## Screening of films with (0001) faces for a given ionisation energy

The search covers 9 films with (0001) faces. Ionisation energy is calculated successively with PBEsol in CP2K until a value within 0.100 eV of 6.522 eV is found. The calculations use structures previously relaxed with PBE. Earlier calculations give the following band gap for each candidate.

| candidate | crystal structure | film | band gap (eV) |
|---|---|---|---|
| ZnSnO3(0001) | R-3 | 4.8 Å | 2.4 |
| Si2SO3(0001) | – | 7 Å, S at the surface | 2.7 |
| Sc2Al5N7(0001) | – | 15 Å, Sc at the surface | 2.6 |
| Si2SeO3(0001) | – | 7 Å, Se at the surface | 2.2 |
| SiO2(0001) | – | 7 Å, O at the surface | 3.4 |
| Al5Ga2N7(0001) | – | 15 Å, Ga at the surface | 2.2 |
| Lu2O3(0001) | P-3m1 | 5.8 Å | 3.3 |
| AlN(0001) | – | 15 Å, Al at the surface | 3.4 |
| Al5In2N7(0001) | – | 15 Å, In at the surface | 0.4 |

Earlier results for films with (0001) faces show that those with a larger band gap mostly have a higher ionisation energy. This guides the choice of candidates.

For Al5Ga2N7(0001), the first candidate, the calculation gives 4.873 eV. Since the value is below the target, Lu2O3(0001) is chosen for its larger band gap (3.3 eV). Result: 6.485 eV. This crystal is the one that was looked for.